Which of the crystals that contain palladium has the desired Drude plasma energy?

Our goal is a Drude plasma energy of 8.016 eV, within 0.200 eV, and the candidates are 14 crystals that contain palladium. Each is calculated separately with r2SCAN using VASP. Before the search begins, it helps to recall the volume per atom of each candidate, which earlier calculations have already provided. These values are given in the following table.

| candidate | volume per atom (Å³) |
|---|---|
| MgPd (CsCl type) | 15.70 |
| AuPd2SnSb (P3m1) | 19.87 |
| InAuPd2Sn (P3m1) | 19.41 |
| Pd2W (I4/mmm) | 15.13 |
| Au5Pd (R32) | 17.14 |
| AgPd2Sn (P4/mmm) | 16.93 |
| TaPd2 (I4/mmm) | 15.85 |
| Pd4SiGe (P4/mmm) | 15.93 |
| PdIr (P4/mmm) | 14.53 |
| AlCuPd2 (I4/mmm) | 13.60 |
| PdPt (P4/mmm) | 15.11 |
| AgPd2Sn (P-6m2) | 19.57 |
| SrPd2 (cubic Laves) | 20.30 |
| PdRh (P4/mmm) | 14.36 |

The choice of candidates is guided by what earlier results show for crystals that contain palladium, namely that those with a larger volume per atom mostly have a lower Drude plasma energy.

For the first candidate, PdIr, the Drude plasma energy is found to be 7.787 eV. Being below the target, the result points toward a smaller volume per atom, so we calculate PdRh (14.36 Å³) and find 7.878 eV. This is within the tolerance around the target of 8.016 eV, so the crystal sought has been found.